Search among crystals that contain iron for a given mean nearest-neighbour distance

The task is to find which of 10 crystals that contain iron has a mean nearest-neighbour distance of 2.1014 Å, within 0.0200 Å. Single-candidate runs with PBEsol in VASP are used.

Each candidate is listed with its mean atomic mass, which is already known.

| candidate | structure | mean atomic mass (u) |
|---|---|---|
| FeTe | P6_3/mmc | 91.72 |
| MnFe2Ni9 | Cmmm | 57.91 |
| Al3Fe5 | Cmmm | 45.02 |
| Fe3NiO4 | Pmmm | 36.28 |
| Fe3CoNiPd | P4mm | 65.26 |
| MnFe2Ni9 | P-3m1 | 57.91 |
| CdFePb2O4 | Pmmm | 80.83 |
| MnFe2Pt | P-6m2 | 90.43 |
| Ti3FeS6 | R-3 | 39.18 |
| Y3FeB7 | Cmcm | 36.20 |

Among crystals that contain iron, a higher mean atomic mass mostly goes with a larger mean nearest-neighbour distance, according to earlier results. The choice of the next candidate follows this trend.

1. First, Fe3CoNiPd is calculated, giving 2.4722 Å.
2. Since the result exceeds the target, the search turns to Y3FeB7, whose mean atomic mass is lower, at 36.20 u. Its result is 2.0371 Å.
3. Linear estimate from the last two points: target at a mean atomic mass of about 40.49 u. Closest remaining candidate: Ti3FeS6, at 39.18 u. Result: 2.3059 Å.
4. Too high. Moving to a lower mean atomic mass, Fe3NiO4 (36.28 u) is calculated next and gives 2.1074 Å.

With 2.1074 Å, Fe3NiO4 lies within the tolerance. The search ends after four runs.